**Searching crystals of space group P1 that contain oxygen for a wanted density**

Which of 11 crystals of space group P1 that contain oxygen has a density of 5.238 g/cm³, within 0.200 g/cm³? The density is calculated with r2SCAN in VASP, one candidate at a time.

Below, the known mean atomic mass of each candidate is listed:

| candidate | mean atomic mass (u) |
|---|---|
| NaLiLa2Hf4O12 | 60.68 |
| SiGe3N4O2 | 33.40 |
| MgZnCdO3 | 41.68 |
| V2SbAsO8 | 35.55 |
| GeO2 | 34.88 |
| MgZn3Cd2O6 | 45.10 |
| SnO2 | 50.24 |
| Nb2SbAsO8 | 42.54 |
| Ta2SbAsO8 | 57.21 |
| ZrHf2SnO8 | 57.91 |
| Zn2Ag4Si2S5O3 | 51.67 |

To pick the next candidate, we use a trend seen in earlier results for crystals of space group P1 that contain oxygen: a higher mean atomic mass mostly comes with a higher density.

1. The search begins with MgZn3Cd2O6, whose density is 5.646 g/cm³.
2. Since the result is too high, we pick a crystal with a lower mean atomic mass, namely Nb2SbAsO8 (42.54 u), and get 5.242 g/cm³.

That is within the tolerance, so this crystal is the answer, found after two runs.